Target volume per atom for Sn3As4 (P-43m): scan of pressure

The volume per atom of Sn3As4 (P-43m) is to reach 26.6 Å³ within 0.1 Å³. The pressure needed is found by calculations with MACE-MPA-0+D3(BJ) in MACE. Runs are possible only at 0, 1, 2 and 3 GPa.

At 0 GPa: 27.8 Å³. The result is too high, and pressure lowers the volume per atom. The search therefore continues with 2 GPa, giving 26.6 Å³. The search is complete after two runs, as this result lies within tolerance.